Finding among films that contain platinum a crystal with a given maximum atomic spin moment

Among 12 films that contain platinum, the workflow searches for one with a maximum atomic spin moment of 0.5 μB within 0.1 μB. The maximum atomic spin moment is obtained from LDA calculations in FLEUR, one candidate at a time. Before these calculations, the structures had been relaxed with a different method, PBEsol.

Before the search begins, the density of states near the Fermi level of each candidate is taken from earlier calculations and listed in the table that follows.

```
candidate       crystal structure                     film  DOS within 0.2 eV of the Fermi level (states/eV per atom)
MnAl2Pt3(110)                   –  13 Å, Mn at the surface                                                        0.5
FeCoPt2(110)                    –   8 Å, Co at the surface                                                        1.2
Ni4PdPt(110)                    –   8 Å, Pd at the surface                                                        1.8
CoNiPt2(110)                    –   8 Å, Ni at the surface                                                        1.4
FePt(110)                       –   8 Å, Fe at the surface                                                        1.2
Fe9Pt5Ru6(111)                  –  11 Å, Ru at the surface                                                        1.5
CoPt2Mo(110)                    –   8 Å, Mo at the surface                                                        1.1
MnFePt2(110)                    –   8 Å, Mn at the surface                                                        1.0
CrPtSb2(10-10)                  –   7 Å, Sb at the surface                                                        0.5
Fe2PdPt(110)                 Pmmm                    8.7 Å                                                        1.0
NiPdPt3(100)                    –   8 Å, Ni at the surface                                                        1.9
NiPt(110)                  P4/mmm                    7.6 Å                                                        1.8
```

Previous results for films that contain platinum point to a common trend, in which candidates with a higher density of states near the Fermi level mostly have a smaller maximum atomic spin moment. This trend is used to pick the next candidate.

The search begins with MnFePt2(110), which gives 3.8 μB.

The last result exceeds the target, so Ni4PdPt(110) is calculated next, with a higher density of states near the Fermi level of 1.8 states/eV per atom. It gives 0.7 μB.

The last two results, joined by a straight line, meet the target at a density of states near the Fermi level of about 1.9 states/eV per atom. Of the remaining crystals, NiPdPt3(100) (1.9 states/eV per atom) is closest. It gives 0.5 μB.

This value matches 0.5 μB within the tolerance, so this crystal is the one that was looked for.